## Adjusting biaxial strain in the (001) plane to reach a target in-plane stress in Ba2ZrTiO6 (P4mm)

Using PBEsol in VASP, runs on Ba2ZrTiO6 (P4mm) are made at several values of biaxial strain in the (001) plane until the in-plane stress comes to 9.471 GPa, within 1.000 GPa. No settings other than -3, -1.5, +1.5 and +3 % could be computed in this series.

A first calculation was made at -1.5 %. It gave -5.340 GPa. Since the value so far is too low and more stretching needs more tensile stress, the search continued with +3 %. This run gave 8.925 GPa. The result agrees with the target of 9.471 GPa within the tolerance, so no further runs are needed. The search took two runs.